**Choosing the strain along [1-100] under uniaxial stress for a target volume per atom in AlIn5AsP5 (P3m1)**

For AlIn5AsP5 (P3m1), we search for the strain along [1-100] under uniaxial stress that gives a volume per atom of 25.355 Å³, with a tolerance of 0.010 Å³. The calculations use r2SCAN in the unnamed plane-wave code. The available settings are 0, +0.8, +1.6 and +2.4 %. Nothing in between can be computed.

The first run, at +2.4 %, gives 25.547 Å³. A value that is too high has to be corrected, and because stretching a crystal usually gives it more volume, the correction means going to +1.6 %. That run gives 25.452 Å³. A linear estimate from the last two runs points to about +0.78 %. We take +0.8 %, the closest available setting, and get 25.358 Å³. The result lies within the tolerance, which completes the search.

For reference, here are all of the runs in the order they were carried out.

```
strain (%)  volume per atom (Å³)
2.4                       25.547
1.6                       25.452
0.8                       25.358
```